This section finds the pressure that gives SrRuO3 (cubic perovskite) a mean nearest-neighbour distance of 2.1084 Å, within 0.0010 Å. All runs used PBEsol as implemented in Quantum ESPRESSO 7.5. Only 0, 2.5, 5 and 7.5 GPa are available as settings for the runs.

Starting at 0 GPa, we obtain 2.1175 Å. The current result is too high. Because pressure usually brings the atoms closer together, the search moved to 2.5 GPa, which gave 2.1083 Å. With 2.1083 Å at 2.5 GPa, the target is met after two runs.